The question addressed here is at which biaxial strain in the (100) plane the density of states near the Fermi level of NbVO4 (Cmmm) reaches 0.524 states/eV per atom, within 0.005 states/eV per atom, and calculations with Quantum ESPRESSO 7.5 at the PBE level are used to answer it. It should be kept in mind that the available settings are limited to -2, -1, 0, +1 and +2 %.

Starting at 0 %, one obtains 0.569 states/eV per atom.

Being too high, the value calls for a second run to find the direction, and at -2 % this yields 0.526 states/eV per atom.

As this result falls within the tolerance around the target of 0.524 states/eV per atom, the search stopped at this point.